# Finding a crystal with a given shear modulus among crystals that contain gadolinium

I wanted to find which of 10 crystals that contain gadolinium has a shear modulus of 26 GPa, within 2 GPa, calculating the shear modulus for one candidate at a time with MACE-MPA-0 in MACE. The mean nearest-neighbour distance of each candidate is known from earlier calculations and is listed below.

| candidate | mean nearest-neighbour distance (Å) |
|---|---|
| KGdTe2 (R-3m) | 3.247 |
| LaGdSi4 (I-4m2) | 2.612 |
| YbGdAl2O6 (P-3m1) | 1.945 |
| GdGa3O6 (R3) | 1.988 |
| GdMn2Sb2 (P-3m1) | 2.792 |
| GdMn (CsCl type) | 3.063 |
| GdS (rock salt) | 2.810 |
| EuGd2O3 (Imm2) | 2.304 |
| LaGd3O6 (P3m1) | 2.351 |
| Gd2Al4Ga4Co (P4/mmm) | 2.750 |

I guide the choice by a trend seen in earlier results for crystals that contain gadolinium: those with a larger mean nearest-neighbour distance mostly have a lower shear modulus. I started with EuGd2O3 and obtained 32 GPa. To bring the value down, I picked LaGd3O6, with a larger mean nearest-neighbour distance (2.351 Å), and got 25 GPa. This is the crystal the search was meant to find, and no further candidates need checking.